Which of 13 crystals that contain oxygen has an effective hole mass of 1.852 mₑ, within 0.060 mₑ? The effective hole mass is calculated with r2SCAN in the unnamed plane-wave code, one candidate at a time. The table lists the minimum direct gap for each candidate, taken from earlier calculations.

```
candidate	minimum direct gap (eV)
Al2GeO4F2 (Pnma)	5.23
LuGa3O6 (R3)	3.77
ZrMoH2O6 (R-3)	2.25
Sc2ZnO4 (spinel)	3.66
LuAuO2 (P6_3/mmc)	2.97
LiBiO2 (R-3m)	1.84
ZnGeO2 (R-3m)	0.92
NaAu7O4 (C2/m)	0.92
SrSn2PbO6 (I-42m)	2.67
AlBiO3 (R32)	1.50
Ba3Hf2PbO9 (P4/mmm)	1.67
ZrGeO4 (P2_1/c)	3.20
CsLiTaNbO6 (R3m)	3.27
```

The choice draws on earlier results for crystals that contain oxygen: there, a larger minimum direct gap usually comes with a larger effective hole mass.

The first candidate is ZnGeO2, with an effective hole mass of 0.671 mₑ.

This is too low, so the next candidate has a larger minimum direct gap: ZrGeO4, at 3.20 eV. It gives 1.941 mₑ.

Drawing a straight line through the two latest points gives a minimum direct gap near 3.04 eV, so LuAuO2 (2.97 eV) is next. It gives 0.709 mₑ.

The search closes here. From the results and the rule used to pick candidates, the wanted minimum direct gap lies between 2.97 eV and 3.20 eV, and none of the untried crystals has a value in that range. Closest so far: ZrGeO4, with 1.941 mₑ.